For Si2Ge3Sn (P3m1), the pressure is sought at which the lattice parameter c comes to 9.88 Å (within 0.01 Å). The runs use PET-MAD-S 1.6 in UPET 0.3.1. Runs are possible only at the following settings: 0, 1, 2 and 3 GPa.

A first run at 0 GPa yields 10.01 Å. 2 GPa is chosen next, because the value is too high and pressure usually shortens the lattice parameters. It gives 9.92 Å. The last two runs give a linear estimate of about 2.9 GPa. At 3 GPa, the nearest available setting, the result is 9.88 Å. The target 9.88 Å is met within the tolerance, and the search ends.